The task is to find the uniaxial strain along x at which the volume per atom of TiB2 (P6/mmm) reaches 7.94 Å³, within 0.02 Å³, using LDA calculations in the unnamed code. Runs are possible at -3, -2, -1.5, -1, -0.5, 0, +0.5, +1, +1.5 and +2 % only, so the answer has to be one of these settings.

The search begins at 0 %, with a result of 8.18 Å³. The value so far is too high. Since stretching a crystal usually gives it more volume, the next setting is −1.5 %, which gives 8.05 Å³. Linear estimation from the last two runs gives about −2.77 %. At −3 %, the closest setting available, the result is 7.93 Å³. This is within the tolerance, and the search ends after three runs.